For Ti (fcc), the pressure is varied until the density of states near the Fermi level equals 1.411 states/eV per atom within 0.007 states/eV per atom. Each run uses r2SCAN in the unnamed plane-wave code. For this search, runs are limited to 0, 4, 8 and 12 GPa.

The first run, at 4 GPa, gives 1.504 states/eV per atom.

The result exceeds the target, and one run gives no direction. The second run, at 8 GPa, yields 1.457 states/eV per atom.

A straight line through the two latest results gives about 11.9 GPa. The nearest setting that can be used is 12 GPa. It gives 1.414 states/eV per atom.

The result matches 1.411 states/eV per atom within the tolerance. The search ends here.